Which of 9 films that contain sulfur has an electron affinity of 4.527 eV, within 0.050 eV? We calculate the electron affinity for one candidate at a time with rev-vdW-DF2 in CP2K. All calculations use structures relaxed beforehand with PBEsol. The table below collects the band gap of the candidates from earlier calculations.

| candidate | crystal structure | film | band gap (eV) |
|---|---|---|---|
| ZnCd2SeS2(100) | I-4m2 | 8.1 Å | 1.506 |
| TaInSe2S2(001) | P2_1/c | 6.3 Å | 0.839 |
| CsCSN(100) | Pnma | 11.9 Å | 3.833 |
| GaInS2(100) | Pmn2_1 | 5.7 Å | 0.826 |
| HfSnS4(110) | Imma | 10.2 Å | 1.100 |
| Zn3CdHgS5(11-20) | R3m | 3.9 Å | 2.173 |
| GeS2(110) | I-42d | 9.8 Å | 1.923 |
| Ga2SeS2(010) | Cc | 9.8 Å | 1.412 |
| Cd2SeS(11-20) | R3m | 6.3 Å | 1.580 |

For films that contain sulfur, earlier results indicate that the band gap and the electron affinity mostly move in opposite directions. The search therefore picks candidates by their band gap.

The first candidate is HfSnS4(110), with an electron affinity of 5.294 eV. The result lies above the target. We move to a larger band gap and take Cd2SeS(11-20) (1.580 eV), which yields 4.272 eV. We next calculate ZnCd2SeS2(100), whose band gap of 1.506 eV lies nearest to the estimate of about 1.460 eV from a straight line through the last two results. It gives 4.314 eV. Too low, so we turn to Ga2SeS2(010), whose band gap of 1.412 eV is smaller. It gives 4.671 eV. This concludes the search with no crystal found. The data collected so far, together with the rule that steers the search, require band gap between 1.412 eV and 1.506 eV for a crystal at 4.527 eV. None of the remaining candidates meets this condition. The closest case is that of Ga2SeS2(010), at 4.671 eV, and the search stops after four runs.